# Finding the pressure that gives ScAuGe (P6_3mc) a chosen lattice parameter c

Using r2SCAN in GPAW, we look for the pressure at which ScAuGe (P6_3mc) has a lattice parameter c of 6.93 Å, give or take 0.02 Å. Runs are limited to 0, 5, 10 and 15 GPa, and no other setting can be chosen.

At 15 GPa, the first calculation gives 6.56 Å. The current value is too low. Since pressure usually shortens the lattice parameters, the next setting has to lie on the side that corrects this, which is 10 GPa. It gives 6.67 Å. A straight line through the last two runs reaches the target at about −1.8 GPa. The nearest setting available is 0 GPa, which gives 6.92 Å. With that, the target is reached within the tolerance and the workflow stops.